**LiAlSi (half-Heusler): finding the pressure that gives a chosen density**

The task is to find the pressure that gives LiAlSi (half-Heusler) a density of 2.27 g/cm³, to within 0.01 g/cm³. The density is calculated with LDA in ABINIT. The settings open to calculation are 0, 2.5, 5, 7.5 and 10 GPa.

The search starts at 0 GPa, where the value is 2.07 g/cm³.

At this stage the value is too low. Because pressure raises the density, the search moves to 2.5 GPa. The result is 2.14 g/cm³.

By a linear estimate, the target lies at about 7.1 GPa. The closest setting we can use is 7.5 GPa, which gives 2.27 g/cm³.

This value is close enough to the target of 2.27 g/cm³. No further run is needed.